Which of 8 crystals that contain selenium has a minimum direct gap of 0.206 eV, within 0.040 eV? Minimum direct gap is calculated for one candidate at a time with PBE in ABINIT 10.8.3. All structures had been relaxed beforehand using PBEsol. Mean atomic mass is already known for each candidate:

\begin{tabular}{lr}
\hline
candidate & mean atomic mass (u) \\
\hline
ZnCd5Se4S2 (P3m1) & 84 \\
Cd5SeS4 (I-4m2) & 77 \\
K2VAgSe4 (Fddd) & 69 \\
MgSnSeS (R3m) & 64 \\
Cd5HgSe4S2 (P3m1) & 95 \\
Pb4Se3S (Imma) & 137 \\
Zn2SeS (P-4m2) & 60 \\
ZrSe2 (P4\_2/nmc) & 83 \\
\hline
\end{tabular}

For crystals that contain selenium, earlier results indicate that the minimum direct gap is mostly smaller where the mean atomic mass is higher. Candidates are selected accordingly. First calculated: ZnCd5Se4S2, with a minimum direct gap of 0.694 eV. Too high. Next candidate with a higher mean atomic mass: Cd5HgSe4S2 (95 u), result 0.201 eV. Search complete: this crystal meets 0.206 eV.